**Finding the biaxial strain in the (0001) plane that gives CdS (wurtzite) the wanted mean nearest-neighbour distance**

Using VASP 6.6.1 with PBEsol, I searched for the biaxial strain in the (0001) plane at which the mean nearest-neighbour distance of CdS (wurtzite) comes to 2.535 Å, within 0.001 Å. The settings we could run are -1, 0, +1 and +2 %. Nothing in between was computed.

Run 1 at -1 % comes out at 2.515 Å. The value so far is too low. Since stretching a crystal usually moves its atoms apart, the next run goes to +1 %, which gives 2.535 Å. Close enough to the target of 2.535 Å. Done after two runs.